The task is to find the biaxial strain in the (0001) plane at which Mg2TeS (P3m1) has a minimum direct gap of 1.363 eV, within 0.020 eV. The calculations use PBEsol in the unnamed plane-wave code. Runs are possible only at -2, -1, 0, +1 and +2 %.

The search starts at 0 %. The result is 1.542 eV. The value is above the target. With one point the direction is unknown. A second run at +2 % gives 1.690 eV. Joined by a straight line, the last two runs reach the target at about -2.4 %. So the next run is at -2 %, the nearest setting available. It gives 1.375 eV. This matches the target of 1.363 eV within the tolerance. The search stops here.